The search covers 9 antimony-doped crystals and looks for a change in volume per atom of 0.70 %, allowing 0.10 %. Candidates are calculated singly with PBEsol, using the unnamed code.

For each candidate, the distance to the site's neighbours is known from previous calculations. The values are as follows.

| candidate | crystal structure | defect | mean distance to neighbours (Å) |
|---|---|---|---|
| Nb3Sn | Pm-3n | Sb-doped, cell of 32 atoms | 2.927 |
| Mg4CdTe4Se | R-3m | Sb-doped, cell of 30 atoms | 2.953 |
| SiGe | zinc blende | Sb-doped, cell of 54 atoms | 2.611 |
| Si5Sn2 | R3m | Sb-doped, cell of 42 atoms | 2.586 |
| ZrO2 | Pca2_1 | Sb-doped, cell of 48 atoms | 2.205 |
| MoSi3C4 | P3m1 | Sb-doped, cell of 32 atoms | 2.064 |
| Mg2Cd3Te3Se2 | Cm | Sb-doped, cell of 30 atoms | 2.757 |
| SnSiO4 | I-4 | Sb-doped, cell of 30 atoms | 1.957 |
| CdCu2SiTe4 | I-42m | Sb-doped, cell of 32 atoms | 2.587 |

For antimony-doped crystals, a larger distance to the site's neighbours has mostly been found together with a smaller change in volume per atom in earlier results. The search uses this to decide which candidate to calculate next.

For Sb-doped CdCu2SiTe4, the first crystal calculated, the change in volume per atom is -0.11 %. The result falls short of the target, so the search moves to Sb-doped Si5Sn2, whose distance to the site's neighbours of 2.586 Å is smaller. It gives -0.19 %. The result for Sb-doped Si5Sn2 moved away from the target, against the rule of thumb, which shows that distance to the site's neighbours is not all that matters. The search continues. Since the result lies below the target, a crystal with a smaller distance to the site's neighbours is taken next: Sb-doped ZrO2, at 2.205 Å, which gives 0.66 %. With this value the crystal meets the requirement, and no further candidates need to be calculated.